### Finding the biaxial strain in its plane at which GaS (single layer) attains a chosen electron affinity

This section concerns the biaxial strain in its plane needed for the electron affinity of GaS (single layer) to reach 4.2 eV, within a tolerance of 0.1 eV. I ran LDA calculations in Quantum ESPRESSO at successive settings. The structures used here had been relaxed with PBE in advance. Calculations can be carried out only at the following settings: 0, +1.5, +3 and +4.5 %.

My first run used +4.5 % and gave a value of 5.0 eV. Starting from an extreme setting gave a value that was too high. With every remaining setting on one side, +3 % was tried next, and the result was 4.8 eV.

I continued in the same direction to 0 %, as the last step had not gone far enough. This yielded 4.2 eV. The result agrees with the target within the tolerance, and the search was complete after three runs.

Below, each of the runs described above appears in the order in which I performed it.

| strain (%) | electron affinity (eV) |
|---|---|
| 4.5 | 5.0 |
| 3 | 4.8 |
| 0 | 4.2 |